## Going through crystals of space group P2_1/c to hit a chosen mean nearest-neighbour distance

Here we have 10 crystals of space group P2_1/c, and we want the one whose mean nearest-neighbour distance is 2.445 Å, within 0.030 Å. We'll compute mean nearest-neighbour distance candidate by candidate with PBEsol in VASP 6.6.1.

Here's the mean atomic mass of each candidate, which we already know:

| candidate | mean atomic mass (u) |
|---|---|
| K2SnBr6 | 75 |
| SrGa2As2 | 75 |
| NbNO | 41 |
| CaGa2As2 | 66 |
| AgP2 | 57 |
| PbSe2O5 | 56 |
| BaGa2As2 | 85 |
| GaIr2Ge | 132 |
| LiCdN | 44 |
| VO2 | 28 |

Earlier results for crystals of space group P2_1/c show that those with a higher mean atomic mass mostly have a larger mean nearest-neighbour distance. We can use that to guide the choice.

1. We start with SrGa2As2, and its mean nearest-neighbour distance comes out at 2.614 Å.
2. Since the result is above the target, we pick AgP2 with its lower mean atomic mass of 57 u. That gives 2.282 Å.
3. A straight line through the last two results puts the target at a mean atomic mass of about 66 u. The closest remaining candidate is CaGa2As2, at 66 u, and it gives 2.576 Å.

If you put the results so far next to the rule that guided the search, the window for mean atomic mass is 57 u to 66 u. That's where the crystal we're after should be. The trouble is that none of the remaining candidates lands there. Our nearest result is for CaGa2As2: 2.576 Å.